## Pressure as a control on the lattice parameter c of KLiTa2O6 (R32)

This search targets a lattice parameter c of 13.72 Å, within 0.01 Å, for KLiTa2O6 (R32). The variable is the pressure, and PBEsol calculations in Quantum ESPRESSO supply each value. We restrict the runs to 0, 1.5, 3 and 4.5 GPa, and no intermediate settings are computed.

The first run, at 0 GPa, gives 13.75 Å. The search now has a value that is too high. Because pressure usually shortens the lattice parameters, it turns to 3 GPa, and this run produces 13.69 Å. A straight line through the last two runs reaches the target at about 1.5 GPa. The nearest available setting is 1.5 GPa, and it gives 13.72 Å. This meets the target of 13.72 Å within the tolerance, so no further runs are needed.